**The formation energy of crystals that contain titanium and the choice of a suitable crystal**

From 10 crystals that contain titanium, a crystal is to be identified whose formation energy is -0.35 eV/atom, within 0.08 eV/atom. The formation energy is obtained one candidate at a time from PBE calculations in Quantum ESPRESSO. The mean nearest-neighbour distance of each candidate is known from earlier calculations and is listed below.

| candidate | structure | mean nearest-neighbour distance (Å) |
|---|---|---|
| TiTaNbC3 | P-3m1 | 2.2078 |
| Cs2MgTiBr6 | P-3m1 | 2.9394 |
| Ti2Al3Cu | Cm | 2.6995 |
| ZrTi2C3 | Immm | 2.1967 |
| TiRuPb2O6 | P4/mmm | 2.1351 |
| Ti3WSi4 | Pmm2 | 2.6288 |
| ZrTiPb2O6 | Cm | 2.0238 |
| La2HfTiO7 | Imma | 2.1048 |
| TiCuS2 | P-3m1 | 2.4853 |
| HfTiC2 | Pmmn | 2.2145 |

Earlier results for crystals that contain titanium show that those with a larger mean nearest-neighbour distance mostly have a higher formation energy. This guides the choice of candidates.

The first crystal calculated is HfTiC2, with a result of -0.90 eV/atom.

The value is too low. Taking TiCuS2 next, whose mean nearest-neighbour distance is 2.4853 Å and thus larger, gives -0.90 eV/atom.

The result lies below the target. The next choice is therefore Ti3WSi4, whose mean nearest-neighbour distance of 2.6288 Å is larger. Its result is -0.39 eV/atom.

This crystal therefore satisfies the condition, and the search ends after three runs.